The question is which of 14 point defects in crystals that contain tin has a substitution energy of -1.73 eV. A tolerance of 0.30 eV is allowed. Each candidate is calculated one at a time with SevenNet-l3i5 in SevenNet 0.13.0. From earlier calculations we have the following changes in volume per atom.

| candidate | crystal structure | defect | change in volume (%) |
|---|---|---|---|
| Si5SnC6 | P3m1 | B-doped, cell of 36 atoms | 1.091 |
| Sr3Ti2SnO9 | P4/mmm | F-doped, cell of 30 atoms | 1.644 |
| SnGeSiC | P3m1 | Sb-doped, cell of 36 atoms | 0.370 |
| SnSiO4 | Cmmm | Cl-doped, cell of 24 atoms | 6.617 |
| GeSn3O8 | Pmmm | P-doped, cell of 24 atoms | 5.857 |
| SiGeSn2O8 | Cmmm | Al-doped, cell of 24 atoms | -3.745 |
| Si4SnC5 | P3m1 | Ge-doped, cell of 40 atoms | -1.744 |
| SiGeSn2 | P3m1 | P-doped, cell of 32 atoms | -0.154 |
| Li2AgSn | F-43m | Mg-doped, cell of 32 atoms | 0.807 |
| Ge2SnC3 | Cc | B-doped, cell of 36 atoms | 0.662 |
| Zn3Al2SnO8 | Cm | Si-doped, cell of 28 atoms | -0.537 |
| Si3SnC4 | P3m1 | P-doped, cell of 32 atoms | 2.899 |
| Ti6Sn2B | P-62m | Al-doped, cell of 27 atoms | -0.998 |
| GeSnO4 | Cmmm | P-doped, cell of 24 atoms | 6.495 |

For point defects in crystals that contain tin, changes in volume per atom and substitution energies mostly rise together in earlier results. So a larger change in volume per atom points to a higher substitution energy. The choice follows this rule. The first candidate is Mg-doped Li2AgSn. Its substitution energy comes out as 0.05 eV. This is too high. So a crystal with a smaller change in volume per atom comes next. That is Ge-doped Si4SnC5, with a change in volume per atom of -1.744 %. It gives -1.70 eV. This crystal meets the target of -1.73 eV. The search stops here.